The question is which biaxial strain in the (100) plane brings the in-plane stress of TiIr2WO8 (Cmm2) to 4.972 GPa within 0.600 GPa. It is answered by runs with PBEsol in VASP. The available settings are limited to -1, -0.5, +0.5 and +1 %.

The first run, at -0.5 %, gives -3.030 GPa. So far the value is too low. It is known that more stretching needs more tensile stress. This points to +1 % as the next setting. The result is 5.383 GPa. This is within the tolerance. The search ends.